The question is which pressure gives Al2SbP (R3m) a minimum direct gap of 0.60 eV, to within 0.01 eV. I answered it with PBEsol calculations in the unnamed plane-wave code. Runs are only available at 0, 2, 4 and 6 GPa.

I started at 0 GPa and got 0.41 eV. 2 GPa comes next, because the first run sat at the limit of the settings and fell short, leaving only one side. It gives 0.48 eV.

Drawing a straight line through the last two results gives about 5.4 GPa. At 6 GPa, the closest setting, the result is 0.59 eV. That is within the tolerance, so the search stops here.